# Which pressure gives Al3B5N8 (Pmm2) the mean nearest-neighbour distance I want

At which pressure does the mean nearest-neighbour distance of Al3B5N8 (Pmm2) reach 1.5072 Å, within 0.0007 Å? I answered this with rev-vdW-DF2 calculations in VASP. Runs are possible at 0, 2, 4 and 8 GPa and at no other settings.

I started at 0 GPa, which gives 1.5147 Å.

The result so far is too high. Since pressure usually brings the atoms closer together, I moved to 2 GPa, which gives 1.5108 Å.

By a straight line through the two latest results the target lies at about 3.8 GPa. At 4 GPa, the closest available, I get 1.5074 Å.

The target of 1.5072 Å is met within the tolerance, and the search stops.